Tuning FeSi (P2_13) to a target volume per atom by way of the strain along [110] under uniaxial stress

For FeSi (P2_13), the strain along [110] under uniaxial stress is varied until the volume per atom is 10.78 Å³ within 0.01 Å³. Each run is a PBEsol calculation in VASP 6.6.1. The settings open to us are limited to -1.5, 0, +1.5 and +3 %.

A first calculation at +3 % yields 10.87 Å³.

Current result too high, and stretching a crystal usually gives it more volume, so the search moves to +1.5 %. Result: 10.78 Å³.

This is within the tolerance, so the search ends.